**Finding a wanted bulk modulus among crystals of space group R-3m that contain nitrogen**

We search 10 crystals of space group R-3m that contain nitrogen for one with a bulk modulus of 180.09 GPa, within 7.00 GPa. Each candidate is calculated in turn with PBEsol in SIESTA 5.4.2. Earlier calculations give the formation energy for every candidate, as listed here.

| candidate | formation energy (eV/atom) |
|---|---|
| KN3 | -0.344 |
| MgGeN2 | -0.638 |
| YAlN2 | -1.615 |
| Y3Sc2N5 | -2.183 |
| ScAlN2 | -1.884 |
| NaN3 | -0.298 |
| Li4BrN | -0.998 |
| Li4IN | -0.870 |
| Sc2In3N5 | -0.955 |
| CdCN2 | 0.001 |

For crystals of space group R-3m that contain nitrogen, earlier results suggest that as the formation energy rises, the bulk modulus tends to fall. That helps in choosing which candidate to try.

For Li4IN, the first candidate, the bulk modulus is 37.94 GPa. This is too low, so we go to a crystal with a lower formation energy: Y3Sc2N5, whose formation energy is -2.183 eV/atom. It gives 181.48 GPa. The search ends here, since this crystal is the one sought.